Among 12 films that contain rubidium I want to find one with a surface energy of 0.547 J/m², within 0.040 J/m². The surface energy is computed with MACE-MPA-0 in MACE 0.3.16 for one candidate after another. Here is the mean nearest-neighbour distance of each candidate, as found in earlier calculations.

```
candidate,crystal structure,film,mean nearest-neighbour distance (Å)
Rb2Se(110),antifluorite,11.5 Å,3.430
RbO(010),Immm,11.9 Å,2.156
RbZrFeAs2(100),I-4m2,8.4 Å,2.700
RbLuSe2(11-20),R-3m,8.3 Å,2.900
RbAlO2(010),Pna2_1,11.9 Å,2.026
RbKIBr(110),P4/mmm,13.8 Å,3.503
RbRu2Ge2(010),Fddd,8.0 Å,2.598
CsRbI2(11-20),R-3m,10.8 Å,3.679
RbCl(001),rock salt,6.7 Å,3.290
RbYS2(11-20),R-3m,8.2 Å,2.810
RbFe2As2(101),I4/mmm,7.2 Å,2.576
RbRuMoAs2(100),I-4m2,5.8 Å,2.693
```

I rely on a pattern seen earlier for films that contain rubidium: those with a larger mean nearest-neighbour distance mostly show a lower surface energy.

My first choice is RbKIBr(110), with a result of 0.093 J/m². Since the value lies below the target, I choose a crystal with a smaller mean nearest-neighbour distance. This is RbYS2(11-20) (2.810 Å), which gives 0.561 J/m². That meets the target 0.547 J/m² within the tolerance, so the search ends with this crystal.